**Target volume per atom for AlP (zinc blende): search over biaxial strain in the (110) plane**

At which biaxial strain in the (110) plane does the volume per atom of AlP (zinc blende) come to 20.14 Å³, within 0.03 Å³? Calculations with r2SCANh in VASP are used to answer this. Calculations are available only at the following settings: -1, -0.5, 0, +0.5 and +1 %.

Run 1 is made at 0 % and gives 20.40 Å³. It is known that stretching a crystal usually gives it more volume. As the value was too high, the search moved to −0.5 %, and the result was 20.26 Å³. A straight line through the last two runs reaches the target at about −0.93 %. The nearest available setting is −1 %, which gives 20.12 Å³. This is within the tolerance, and the search was stopped after three runs.

Table of all runs, listed in the order in which they were carried out:

```
strain (%),volume per atom (Å³)
0,20.40
-0.5,20.26
-1,20.12
```